## Locating the shear strain between [001] and [010] at which W3Mo5 (C2/m) attains a given mean nearest-neighbour distance

To establish the shear strain between [001] and [010] that gives W3Mo5 (C2/m) a mean nearest-neighbour distance of 2.7201 Å (tolerance 0.0020 Å), a series of EAM calculations was performed with LAMMPS 22 Jul 2025. Runs are available at 0, +2.25, +4.5 and +6.75 % and at no other settings.

We began at +4.5 %, which yielded 2.7038 Å. The result lies below the target. To establish the trend, a second point was calculated at +2.25 %, giving 2.7202 Å. The result is within the tolerance, and no further runs were needed. In total the search took two runs. Interpolating between the runs, exactly 2.7201 Å would be reached at about +2.26 %.